To find the share of Cu replaced by Au at which YCu (CsCl type) has a density of 6.024 g/cm³ within 0.200 g/cm³, runs at several settings are calculated with PBE in ABINIT 10.8.3. Calculations are available only at 0, 33.3, 66.7 and 100 %.

A first run at 100 % yields 10.145 g/cm³.

At the first setting, which lies at the edge of the range, the value was too high. The search continues on the only side left, with 33.3 %, and the result is 7.441 g/cm³.

The last step went the right way but not far enough, so the next run is at 0 %, further on. It gives 6.003 g/cm³.

The target is reached within the tolerance, and the search finishes here.